The biaxial strain in the (010) plane is sought at which CsCdI2Cl (Pmmm) has a band gap of 2.19 eV, within 0.01 eV, using calculations with r2SCAN+D3(BJ) in VASP. The crystal structures had been relaxed beforehand with PBE. Runs could be performed at -1, -0.5, 0, +0.5 and +1 % and at no other settings.

A first calculation at 0 % gives 2.15 eV.

This is too low, and a single run does not show which way to go, so a second run is made at −1 %. It gives 2.10 eV.

A linear estimate from the last two runs puts the target near +0.80 %. The closest setting available is +1 %, which gives 2.19 eV.

The result meets the target of 2.19 eV within the tolerance, so the search stops here.